From 11 films that contain oxygen, a crystal is to be identified whose ionisation energy is 5.94 eV, within 0.10 eV. The ionisation energy is obtained one candidate at a time from SCAN calculations in VASP. Before these calculations, the structures were relaxed with PBEsol. Earlier calculations give the following values of band gap for the candidates.

```
candidate	crystal structure	film	band gap (eV)
Ti3SeO5(001)	–	14 Å, Se at the surface	1.897
TaAlTeO3(001)	–	10 Å, Te at the surface	0.232
Ta2O5(010)	Cmmm	13.0 Å	1.262
Na2ZnGeO4(110)	C222_1	10.9 Å	3.178
MgPbO3(11-20)	R3c	10.8 Å	1.095
Ti3SO5(001)	–	14 Å, S at the surface	2.310
YNbO4(001)	P2/c	5.3 Å	4.580
SiO2(0001)	P3_121	16.4 Å	4.340
BeO(11-20)	wurtzite	8.1 Å	6.751
SiGeO4(110)	I4_1md	8.6 Å	3.597
AlIn2Cu3O6(100)	C2/m	14.1 Å	0.415
```

The choice is guided by earlier results for films that contain oxygen: where the band gap is larger, the ionisation energy is mostly higher as well.

1. Starting with SiGeO4(110), the calculated ionisation energy is 8.93 eV.
2. The value is too high. Taking TaAlTeO3(001) next, whose band gap is 0.232 eV and thus smaller, gives 4.56 eV.
3. A straight line through the last two results puts the target at a band gap of about 1.295 eV. Of the crystals left, Ta2O5(010) comes nearest, with 1.262 eV. It gives 5.90 eV.

As this agrees with the target value of 5.94 eV within the tolerance, this crystal is the one sought.